This workflow looks for the biaxial strain in the (001) plane that brings the density of InCuF4 (C2/m) to 5.007 g/cm³, with a tolerance of 0.009 g/cm³. The calculations use PET-OMat-S+D3(BJ) in UPET. No run can be made at settings other than -2.4, -1.6, -0.8 and 0 %.

The first run, at 0 %, gives 4.889 g/cm³. The current result is too low. Since stretching a crystal usually lowers its density, the next setting is chosen on the side that corrects this, which is -0.8 %. It gives 4.946 g/cm³. A linear estimate from the last two results places the target near -1.66 %. The next run is therefore at -1.6 %, the closest setting available, and it gives 5.003 g/cm³. The search is complete after three runs, because this value is within the tolerance.